# Adjusting the biaxial strain in the (001) plane until ZnSnSb2 (I-42d) has the wanted mean nearest-neighbour distance

For ZnSnSb2 (I-42d), I look for the biaxial strain in the (001) plane at which the mean nearest-neighbour distance comes to 2.6647 Å, within 0.0020 Å, using PBEsol in VASP 6.6.1. The available runs cover -1.2, 0, +1.2 and +2.4 %, with nothing in between.

At 0 %, the first run comes out at 2.6758 Å. So far the value comes out too high. I choose -1.2 % next because stretching a crystal usually moves its atoms apart, and it gives 2.6649 Å. This lies within the tolerance, so I stop the search.